The task is to find which of 10 crystals that contain tantalum has an effective hole mass of 1.80 mₑ, within 0.06 mₑ. The effective hole mass is calculated for one candidate at a time with r2SCAN in VASP. Values of minimum direct gap for each candidate, from earlier calculations, are listed below.

| candidate | minimum direct gap (eV) |
|---|---|
| ScTaO4 (Cmmm) | 3.071 |
| TaGaC2 (P6_3mc) | 1.409 |
| TaRuBi (half-Heusler) | 1.118 |
| ScTa2AlO8 (P2) | 4.303 |
| La3Y3Ta2O14 (C2) | 4.318 |
| Ta2O5 (Pmmn) | 3.409 |
| TaRuAs (half-Heusler) | 1.287 |
| Lu2TaNbO8 (C2) | 4.274 |
| TaAgO3 (R-3c) | 2.319 |
| BaTaNO2 (P4/mmm) | 0.715 |

For crystals that contain tantalum, earlier results indicate that a larger minimum direct gap mostly goes with a larger effective hole mass. The next candidate is chosen on this basis. ScTa2AlO8 is calculated first and gives 1.91 mₑ. The result exceeds the target. The next candidate has a smaller minimum direct gap: Lu2TaNbO8 (4.274 eV), which gives 1.80 mₑ. The result matches the target, which identifies this crystal as the one sought and ends the search.